Picking a crystal by maximum instantaneous d-shell moment from crystals that contain indium

I look among 14 crystals that contain indium for one with a maximum instantaneous d-shell moment of 1.7 μB, to within 0.1 μB. Each candidate is calculated in turn with PBEsol+DMFT in w2dynamics. Structure relaxation was done earlier, with r2SCAN. The DMFT results are for the paramagnetic state at 600 K.

For each candidate the maximum lasting d-shell moment is already known from earlier calculations, as follows.

| candidate | structure | max. lasting moment of a d shell (μB) |
|---|---|---|
| Ti3In | Cu3Au type | 0.3 |
| ScInPdPt | F-43m | 0.0 |
| Ti2InW | P4/mmm | 0.1 |
| MnIn2 | P4/mmm | 3.1 |
| InNiAuSn | P3m1 | 0.1 |
| In7Au4Pd | P-43m | 0.0 |
| In4CoPd | P4/mmm | 0.4 |
| In2Ru | Fddd | 0.1 |
| InNiBi | half-Heusler | 0.1 |
| InNiSb | half-Heusler | 0.0 |
| In2Ni3Sb | P6/mmm | 0.1 |
| In8CoCuPd2 | I4/mmm | 0.3 |
| TiMnInPt | F-43m | 3.3 |
| InNiSn | half-Heusler | 0.0 |

Among crystals that contain indium, a larger maximum lasting d-shell moment has mostly gone with a larger maximum instantaneous d-shell moment in earlier results, so I let the maximum lasting d-shell moment guide my choice. For In2Ru, the first candidate, the maximum instantaneous d-shell moment is 1.5 μB. That is below the target. I move to a larger maximum lasting d-shell moment and take Ti3In (0.3 μB), which gives 1.7 μB. This is the crystal sought. Search finished after two runs.